The aim here is to find at which biaxial strain in the (010) plane the strain normal to the plane of Si2GeSn3N8 (Pm) comes to -0.6 %, within 0.1 %. I answer this with PBEsol calculations in VASP. Calculations can be carried out only at the following settings: -1.5, -0.75, +0.75 and +1.5 %.

The first run, at -1.5 %, gave 0.7 %.

Given that a crystal that is stretched in a plane usually gets thinner across it, and that the value so far was too high, the appropriate next setting was +0.75 %. At this setting I found -0.3 %.

A linear estimate from the last two runs places the target near +1.42 %. I therefore ran at +1.5 %, the closest setting available, and obtained -0.6 %.

This is close enough to -0.6 % to fall within the tolerance, so no further runs were needed.